The task is to find a crystal with a bulk modulus of 151 GPa, within 7 GPa, among 12 crystals that contain titanium. Calculations run one by one with PET-MAD-S 1.6 in UPET. The following table gives the formation energy of each candidate. All values come from earlier calculations.

```
candidate      structure  formation energy (eV/atom)
TiWCN               Pmm2                     -0.7579
ZrTi2Zn2Sn2         Fmmm                     -0.3656
ZrTi2Ta2N5           R3m                     -1.5811
TiNbAl6             C2/m                     -0.4561
Ti4NbRuC3N3           Pm                     -1.0911
Ti2NbVN4            Cmmm                     -1.5749
TiVSi4              F222                     -0.4828
ZrHfTi6N8           P2/m                     -1.9545
Zr2TiNbN4           Cmmm                     -1.7223
HfTiWMoSi4          Pmm2                     -0.2519
Ti2Al2RhIrRu2       I4mm                     -0.9781
TiV2C3             P-3m1                     -0.7493
```

Among crystals that contain titanium, a higher formation energy mostly goes with a lower bulk modulus. This is known from earlier results. The search uses it to pick candidates. Candidate 1 is ZrTi2Zn2Sn2. The calculated bulk modulus is 104 GPa. The result is below the target. TiWCN has a lower formation energy (-0.7579 eV/atom) and is tried next. It gives 281 GPa. Linear estimate from the last two results: formation energy of about -0.4698 eV/atom. Nearest remaining candidate: TiVSi4, -0.4828 eV/atom. Result: 153 GPa. This is the crystal that was looked for. The search ends here.